For WC (WC type), we want to find the biaxial strain in the (0001) plane at which the minimum optical phonon frequency comes to 613 cm⁻¹, within 2 cm⁻¹. We answer this with calculations using PBE in CP2K 2026.2. We cannot choose any setting we like here. The only ones we can run are -4.5, -3, -1.5 and 0 %.

The first run, at 0 %, gives 578 cm⁻¹. A value that is too low at an extreme setting narrows the search a good deal: only the settings on one side are left. Following this, we move on to -3 %. The calculation gives 605 cm⁻¹.

A straight line through the last two runs reaches the target at about -3.9 %. The nearest setting available is -4.5 %, and it gives 614 cm⁻¹. This is within the tolerance, so we stop. In total the search needed three runs.